### Crystals that contain potassium: search by bulk modulus

Target: bulk modulus = 56.5 GPa ± 4.0 GPa. Candidates: 12 crystals that contain potassium. Method: MACE-MPA-0 in MACE, one candidate per run.

Values of mean nearest-neighbour distance for the candidates, from earlier calculations:

```
candidate    structure  mean nearest-neighbour distance (Å)
KGaO2             R-3m                                2.219
KSrIn3P4         P-43m                                2.794
KBa2BrO6         Fm-3m                                2.123
K4ZnCd3O6           P1                                2.275
CsKNa2Au4         Pmmm                                3.169
KLaCr2O6        P4/mmm                                2.096
K2Y2SO3             Pm                                2.484
KMgHBr2           Pmmm                                2.562
Rb2KTa2NbO9       P3m1                                2.111
KGdCo2O6        P4/mmm                                2.049
KAl9Co2         P6/mmm                                2.526
KTi2AlO6          Amm2                                1.882
```

Earlier results for crystals that contain potassium show that those with a larger mean nearest-neighbour distance mostly have a lower bulk modulus. This guides the choice of the next candidate.

The first run, on KTi2AlO6, yields 76.2 GPa.

The result exceeds the target. The next candidate has a larger mean nearest-neighbour distance: KGdCo2O6 (2.049 Å), giving 144.6 GPa.

The result for KGdCo2O6 moved away from the target, contrary to the rule of thumb, so the mean nearest-neighbour distance does not determine the outcome alone. The search continues. Since the value lies above the target, KSrIn3P4 is chosen for its larger mean nearest-neighbour distance of 2.794 Å. It yields 38.5 GPa.

From a straight line through the two latest results, the mean nearest-neighbour distance sought is about 2.668 Å, so KMgHBr2, whose mean nearest-neighbour distance of 2.562 Å is nearest among those remaining, is calculated next. It gives 27.2 GPa.

The result for KMgHBr2 does not follow the rule of thumb and moves away from the target. The mean nearest-neighbour distance alone does not govern the outcome. The search continues. Since the value lies below the target, KGaO2 is chosen for its smaller mean nearest-neighbour distance of 2.219 Å. It yields 103.5 GPa.

A linear estimate gives about 2.430 Å for the mean nearest-neighbour distance required. Among the candidates not yet calculated, K2Y2SO3 is closest at 2.484 Å. Its result is 56.1 GPa.

With 56.1 GPa, K2Y2SO3 meets the target of 56.5 GPa after six runs.